We seek the biaxial strain in the (0001) plane at which Cd5Te2SeS2 (R3m) has a mean nearest-neighbour distance of 2.612 Å (tolerance 0.001 Å). The mean nearest-neighbour distance is calculated with PBEsol, using VASP. Restrict the search to -2, -1, 0, +1 and +2 %, since these are the only settings at which runs can be carried out.

The first run, at +1 %, gives 2.629 Å. At present the value is too high. It is known that stretching a crystal usually moves its atoms apart, so the search moves to -1 %. This gives 2.618 Å. A straight line through the last two runs reaches the target at about -2.1 %. The nearest available setting is -2 %, which gives 2.612 Å. The result agrees with the target of 2.612 Å within the tolerance, so no further runs are needed.